Biaxial strain in the (001) plane as a means of setting the band gap of Si3Ge3N8 (Pm)

The aim is to find, by calculation with PBE in SIESTA, the biaxial strain in the (001) plane for which the band gap of Si3Ge3N8 (Pm) equals 3.751 eV within 0.030 eV. Before these calculations, all structures were relaxed with r2SCAN. Calculations are available at -1.6, -0.8, 0, +0.8 and +1.6 % and at no other settings.

A first calculation is made at 0 % and returns 3.549 eV.

This is too low. Since a single run does not show in which direction to move, a second run is made at +1.6 %. It gives 3.240 eV.

Fitting a straight line to the last two runs gives an estimate of about −1.05 % for the target. With −0.8 % as the nearest available setting, the result is 3.667 eV.

According to a straight line through the two most recent results, the target lies at about −1.27 %. Since the nearest setting available is −1.6 %, the next run is made there and gives 3.749 eV.

Here the result agrees with the target of 3.751 eV to within the tolerance, and the search closes after four runs.